Among 12 crystals that contain tellurium, we search for a minimum direct gap of 1.816 eV, with a tolerance of 0.060 eV. The minimum direct gap is calculated for one candidate after another, with PBE in Quantum ESPRESSO 7.5.

Below is the formation energy of each candidate. These numbers are from earlier calculations.

| candidate | formation energy (eV/atom) |
|---|---|
| MgPbTeSe (R3m) | -0.718 |
| ZnCd3HgTe5 (R3m) | -0.379 |
| Zn4TeSe2S (Pm) | -0.628 |
| Cd6Te5Se (P31m) | -0.471 |
| Mg7Te5Se2 (R3m) | -0.965 |
| Cd3Pb3Te4Se2 (P3m1) | -0.363 |
| CsLiTeO4 (I-4) | -1.395 |
| Mg2Cd3Te4Se (Cm) | -0.673 |
| Zn8Te3SeS4 (P3m1) | -0.597 |
| Al2TeO6 (P4_2/mnm) | -2.069 |
| RbLiCu2Te2 (P-3m1) | -0.542 |
| InSbTeS2 (Imm2) | -0.148 |

For crystals that contain tellurium, earlier results show that the formation energy and the minimum direct gap mostly move in opposite ways. So a higher formation energy points to a smaller minimum direct gap. I chose candidates with this in mind.

For RbLiCu2Te2, the first candidate, we get 0.687 eV. The value is too low, so the next crystal needs a lower formation energy. We try Mg7Te5Se2 (-0.965 eV/atom) and get 1.815 eV. This is within the tolerance. So this crystal is the one, found after two runs.